We look for the biaxial strain in the (0001) plane that gives Ni4Si3Ge (R3) a strain normal to the plane of 0.546 %, within 0.100 %, using PBEsol calculations in VASP. The available runs cover -1, -0.5, +0.5 and +1 % and nothing in between.

We start at +0.5 % and obtain -0.570 %. So far the result is too low, and a crystal that is stretched in a plane usually gets thinner across it. That points the search toward -1 %, where the value becomes 1.088 %. A straight line through the last two runs reaches the target at about -0.51 %. The nearest available setting is -0.5 %, which gives 0.526 %. The value meets the target of 0.546 % within the tolerance. The search is complete after three runs.